Which of 12 films with (11-20) faces has an electron affinity of 1.402 eV, within 0.100 eV? Calculations with PBE in CP2K answer this, one candidate at a time.

As a starting point, the following table lists the band gap for each candidate, as known from earlier calculations.

\begin{tabular}{lrrr}
\hline
candidate & crystal structure & film & band gap (eV) \\
\hline
GeSn(11-20) & R-3m & 6.6 Å, H-capped & 0.753 \\
CdHgTeSe(11-20) & – & 9 Å, Te at the surface & 1.186 \\
AlGaAsN(11-20) & P3m1 & 5.3 Å & 0.815 \\
Al2Ga5In3N10(11-20) & – & 8 Å, Al at the surface & 1.033 \\
NaAgBrCl(11-20) & R3m & 6.2 Å & 2.539 \\
HgZnTe2(11-20) & P3m1 & 4.5 Å & 2.022 \\
InBP2(11-20) & – & 7 Å, P at the surface & 0.609 \\
Al3In2SbAs4(11-20) & R3m & 8.5 Å & 1.134 \\
LuYO3(11-20) & P3m1 & 5.4 Å & 2.273 \\
K2BrCl(11-20) & R-3m & 6.9 Å & 3.709 \\
Rb2PdC2(11-20) & P-3m1 & 8.2 Å & 0.616 \\
SrPbF4(11-20) & R-3m & 8.4 Å & 4.887 \\
\hline
\end{tabular}

Earlier results for films with (11-20) faces show that those with a larger band gap mostly have a smaller electron affinity. This guides the choice among the candidates.

We begin with GeSn(11-20), for which the calculation gives 4.016 eV. To bring the result down, a crystal with a larger band gap is chosen, namely K2BrCl(11-20) at 3.709 eV, and it yields 1.754 eV. This is too high, so a crystal with a larger band gap comes next: SrPbF4(11-20), whose band gap is 4.887 eV. It gives 1.463 eV. The value lies within the tolerance, so this is the crystal the search was meant to find.